## Searching among crystals of two elements for a given bulk modulus

The task was to find which of 11 crystals of two elements had a bulk modulus of 134.35 GPa, within 7.00 GPa. The bulk modulus was calculated with SevenNet-0 in SevenNet for one candidate at a time.

For each candidate, the volume per atom was known from earlier calculations. The values were as follows.

| candidate | structure | volume per atom (Å³) |
|---|---|---|
| Al3Ni | Cu3Au type | 14.169 |
| HfRu | CsCl type | 17.124 |
| Fe2Ru | Fmmm | 12.044 |
| PbBi | P4/mmm | 31.956 |
| Co5Pd | R32 | 11.783 |
| GaN | rock salt | 9.784 |
| FePt | P4/mmm | 14.052 |
| Si5Sn3 | R3m | 25.534 |
| Ta3Cu2 | I4/mmm | 15.971 |
| Zn2Al3 | C2/m | 16.186 |
| ThIr2 | cubic Laves | 19.135 |

Earlier results for crystals of two elements showed that those with a larger volume per atom mostly had a lower bulk modulus, and this was used to guide the choice of candidates.

First, Al3Ni was calculated, giving a bulk modulus of 104.05 GPa. The value was too low. The next candidate therefore had a smaller volume per atom: Fe2Ru, with 12.044 Å³, which gave 227.11 GPa. From a straight line through the last two results, the target corresponded to a volume per atom of about 13.646 Å³. Among the candidates left, FePt was nearest at 14.052 Å³. Its result was 182.39 GPa. After three runs, the search ended without a match. Based on the results so far and the rule that guided the search, the wanted crystal should have had a volume per atom between 14.052 Å³ and 14.169 Å³, but none of the untried candidates fell in that range. The closest result was that of Al3Ni, at 104.05 GPa.